# The density of MgZnO2 (R3m) as the biaxial strain in the (0001) plane is varied

Our question concerns MgZnO2 (R3m): what biaxial strain in the (0001) plane brings its density to 4.143 g/cm³, give or take 0.010 g/cm³? To find out, we run rigid-ion Morse calculations in LAMMPS. Keep in mind that runs are available only at -2.4, -1.2, 0, +1.2 and +2.4 %, so the answer has to be one of these values.

At -1.2 %, where we start, the calculation gives 4.312 g/cm³. Since the value is too high and stretching a crystal usually lowers its density, there is no need to test settings on the other side. The next run, at +1.2 %, produces 4.194 g/cm³. If we draw a straight line through the two most recent results, it meets the target near +2.2 %. We therefore run at +2.4 %, the closest setting we can use, and get 4.139 g/cm³. This result is within the tolerance, which completes the search.

Here are all the runs from this section, listed in the order they were carried out.

| strain (%) | density (g/cm³) |
|---|---|
| -1.2 | 4.312 |
| 1.2 | 4.194 |
| 2.4 | 4.139 |